How to tune the band gap of SnPbO3 (Amm2) through the biaxial strain in the (010) plane

At which biaxial strain in the (010) plane does the band gap of SnPbO3 (Amm2) reach 1.322 eV? We allow a tolerance of 0.020 eV and find the answer with r2SCAN+rVV10 calculations in VASP. These calculations did not relax the structures themselves. The structures had already been relaxed with PBE. Before we look for an answer, keep in mind that calculations can only be run at a fixed set of settings, namely 0, +0.75, +1.5 and +2.25 %.

We begin at 0 %. This first run gives 1.587 eV.

A value that is too high at an extreme setting narrows the search a good deal: only the settings on one side are left. Following this, we move on to +0.75 %. The calculation gives 1.459 eV.

If we draw a straight line through the last two results, it meets the target at roughly +1.55 %. We take the closest available setting, +1.5 %, and get 1.310 eV.

That result lies within the tolerance, and we can stop here. The search took three runs.